Among 13 crystals that contain vanadium we look for a crystal whose density is 5.30 g/cm³ to within 0.30 g/cm³. Each candidate is calculated separately with AM05, using VASP 6.6.1.

The following table gives the known mean atomic mass of every candidate.

| candidate | mean atomic mass (u) |
|---|---|
| LuYV2O8 (I-4) | 41 |
| VB2 (P6/mmm) | 24 |
| YV2InO8 (I-4) | 36 |
| V2Mo2Si5Ge3 (Amm2) | 54 |
| VIrRuGe (P4mm) | 104 |
| NbV5Sn2 (P-4m2) | 73 |
| TaVO5 (I4mm) | 45 |
| VCr (CsCl type) | 51 |
| Ti3VWC5 (R3m) | 44 |
| ZrVC2 (R-3m) | 42 |
| TaVMoC2 (R3m) | 70 |
| NaVS2 (P-3m1) | 35 |
| VCu3S4 (P-43m) | 46 |

Among crystals that contain vanadium, earlier results show a common trend: the higher the mean atomic mass, the higher the density, in most cases. This trend directs the search.

The search begins with Ti3VWC5, and the result is 7.52 g/cm³. A candidate with a lower mean atomic mass should bring the value down. The next one is VB2, whose mean atomic mass is 24 u, and it gives 5.25 g/cm³. Since this value is within the tolerance of the target, the crystal is the one sought, found after two runs.